### Tuning the minimum direct gap of WMoO6 (P4/n) through the strain along [100] under uniaxial stress

This page records a search for the strain along [100] under uniaxial stress that gives WMoO6 (P4/n) a minimum direct gap of 0.781 eV, within 0.010 eV. All runs were made with PBEsol in VASP 6.6.1. Runs can be performed at the following settings only: -2, -1, 0, +1 and +2 %.

At -1 %, a value of 0.809 eV is found in the first run.

The result is too high, and the direction cannot be told from a single run. At -2 %, 0.833 eV is then found.

About +0.2 % is obtained as a linear estimate from the last two runs. 0 % is the nearest setting available, and 0.778 eV is found there.

The result lies close enough to the target, and no further runs are needed. In total, three runs were made.